Which of 8 crystals of space group R-3m has a density of states near the Fermi level of 0.329 states/eV per atom, within 0.008 states/eV per atom? To find out, we calculate the density of states near the Fermi level with HSE06 in the unnamed plane-wave code for one candidate after another. The structures used here are not relaxed with the same method. They were relaxed earlier with r2SCAN.

The following table lists the known mean atomic mass of each candidate.

```json
[
  {"candidate": "Sc2SeS", "mean atomic mass (u)": 50},
  {"candidate": "MgGa3Ni4", "mean atomic mass (u)": 59},
  {"candidate": "YZrN2", "mean atomic mass (u)": 52},
  {"candidate": "Zr3C2", "mean atomic mass (u)": 60},
  {"candidate": "ScNbC2", "mean atomic mass (u)": 40},
  {"candidate": "Hf2Al3Pd", "mean atomic mass (u)": 91},
  {"candidate": "Sc2GeS", "mean atomic mass (u)": 49},
  {"candidate": "Sc2PSe", "mean atomic mass (u)": 50}
]
```

The choice is guided by what earlier results show for crystals of space group R-3m: where the mean atomic mass is higher, the density of states near the Fermi level is mostly higher as well. The search begins with Sc2GeS, and the result is 0.175 states/eV per atom. Since the value falls short of the target, Zr3C2 was taken next because of its higher mean atomic mass of 60 u. The result is 0.332 states/eV per atom. This is the crystal we were looking for, and the search ends here.